To find which of 14 crystals that contain lanthanum has a density of states near the Fermi level of 1.139 states/eV per atom, within 0.030 states/eV per atom, we run r2SCAN calculations in VASP 6.6.1 on one candidate at a time. The structures used here come from an earlier relaxation with PBE, a different method. This table lists the known mean atomic mass of each candidate.

\begin{tabular}{lr}
\hline
candidate & mean atomic mass (u) \\
\hline
LaCu2Ge2 (I4/mmm) & 82.25 \\
La2HfCoO6 (Fm-3m) & 61.12 \\
LaY (R-3m) & 113.91 \\
La2AlPtSi2 (Imm2) & 92.68 \\
LaZn (CsCl type) & 102.14 \\
LaTiAl2O6 (R32) & 33.67 \\
La2MgCrO6 (R-3) & 45.01 \\
LaCuSbO (P4/nmm) & 85.05 \\
La2Sb (I4/mmm) & 133.19 \\
LaCrPO (P4/nmm) & 59.47 \\
La2TiVO6 (P4/mmm) & 47.26 \\
La2RuBiO6 (R3) & 68.39 \\
RbLaAl2Ge2 (Pmm2) & 70.60 \\
LaYTi2O6 (P4/mmm) & 41.95 \\
\hline
\end{tabular}

For crystals that contain lanthanum, earlier results suggest that the density of states near the Fermi level is mostly higher when the mean atomic mass is higher. We let this guide the search. The first candidate is La2RuBiO6, with a density of states near the Fermi level of 0.432 states/eV per atom. The result is below the target, so we move to a higher mean atomic mass. The crystal LaY, at 113.91 u, gives 1.137 states/eV per atom. So this is the crystal we wanted, found after two runs.